**Crystals that contain zinc: selection of a candidate by band gap**

Which of 13 crystals that contain zinc has a band gap of 1.28 eV, to within 0.07 eV? To answer this, candidates are calculated one after another with r2SCAN+D4 in the unnamed plane-wave code. Earlier calculations provide the volume per atom for every candidate, as given in the following table.

| candidate | volume per atom (Å³) |
|---|---|
| Zn3In2S6 (P3m1) | 21.33 |
| ZnTe (R3m) | 28.23 |
| Zn4Cd4TeSe3S4 (Pm) | 24.36 |
| Zn2GaAgSe4 (I-42m) | 23.47 |
| Zn2GaAgS4 (I-42m) | 20.25 |
| Mg2Zn3SeS4 (I-4m2) | 21.16 |
| ZnSe (P4/nmm) | 22.57 |
| Zn3Cd2SeS4 (I-4m2) | 22.08 |
| MgZn4CdSe6 (P3m1) | 24.01 |
| Mg3Zn2CdTe6 (P31m) | 31.83 |
| ZnS (zinc blende) | 19.36 |
| Zn5SeS4 (R3m) | 19.95 |
| Zn2Cd2SeS3 (R3m) | 22.95 |

In earlier results for crystals that contain zinc, the crystals with a larger volume per atom mostly have a smaller band gap. The search makes use of this. The first calculation, for Zn3Cd2SeS4, gives 1.80 eV. The value is above the target. A larger volume per atom is therefore sought, and Zn4Cd4TeSe3S4 (24.36 Å³) is calculated next, giving 0.95 eV. Drawing a straight line through the two most recent results, one expects the target at a volume per atom of roughly 23.47 Å³. Among those left, Zn2GaAgSe4 (23.47 Å³) is nearest, and its result is 1.32 eV. This crystal therefore meets the target of 1.28 eV, and the search concludes after three runs.